The question here is which biaxial strain in the (0001) plane gives GaInS2 (R3m) a density of 4.328 g/cm³, within 0.020 g/cm³, and we settled it with MACE-MPA-0+D3(BJ) calculations in MACE. The available runs are restricted to -2, -1, 0, +1 and +2 %, and intermediate settings were not computed.

We started at 0 %, which gives 4.252 g/cm³.
The value so far is too low, and since stretching a crystal usually lowers its density, the next run moved to -2 %, which gave 4.412 g/cm³.
From a straight line through the two latest points, the target should lie at about -1.0 %. The closest setting, -1 %, gives 4.330 g/cm³.
The result falls within the tolerance, so no further runs are needed. In total the search took three runs.